# Searching among crystals that contain niobium for a chosen minimum direct gap

The task is to pick out, from 9 crystals that contain niobium, one that has a minimum direct gap of 0.99 eV within 0.07 eV. We calculate the minimum direct gap for a single candidate at a time with PBE+D3(BJ), run in the unnamed plane-wave code.

We can draw on earlier calculations here, since they give the formation energy of every candidate. The table that follows summarizes them.

| candidate | formation energy (eV/atom) |
|---|---|
| NbBr5 (I4/m) | -0.99 |
| Ba2LaNbO6 (C2/m) | -3.09 |
| ScNbCl8 (P2) | -1.68 |
| Ba2ScNbO6 (Fm-3m) | -3.21 |
| NbReSe2S2 (Cm) | -0.85 |
| NbCl5 (I4/m) | -1.28 |
| Nb2SeS3Br4 (Cm) | -0.99 |
| NbSbS4 (I-4) | -0.46 |
| NbCl5 (P2_1/c) | -1.33 |

We can let earlier results guide the search. Among crystals that contain niobium, those with a higher formation energy have mostly shown a smaller minimum direct gap.

1. Our first choice is NbCl5 (I4/m). Its minimum direct gap turns out to be 1.76 eV.
2. The result is too high. Following our rule, we turn to NbSbS4, which has a higher formation energy of -0.46 eV/atom, and obtain 0.63 eV.
3. From a linear estimate based on the last two results, the target lies at a formation energy of about -0.72 eV/atom. Among those left, NbReSe2S2 is nearest (-0.85 eV/atom) and gives 1.25 eV.

At this point the search has come to an end without a match. Judging from the results so far and the rule that guided the search, the crystal we are looking for should have a formation energy between -0.85 eV/atom and -0.46 eV/atom. However, none of the candidates we have not yet tried falls in that range, so there is nothing left to test. The closest result we obtained was that of NbReSe2S2, at 1.25 eV, after three runs in total.